## Locating the pressure at which SnTeO4 (Cmmm) reaches a target density

Calculations with PBEsol in VASP determine the pressure at which SnTeO4 (Cmmm) has a density of 6.928 g/cm³, to within 0.020 g/cm³. The available settings are limited to 0, 5, 10 and 15 GPa.

The search begins at 0 GPa, with a result of 6.437 g/cm³. The result so far is too low, and pressure raises the density. This points to 10 GPa, which gives 6.783 g/cm³. By a linear estimate the target lies at about 14.2 GPa. The next run is at the nearest available setting, 15 GPa: 6.934 g/cm³. The result lies within tolerance. Total: three runs.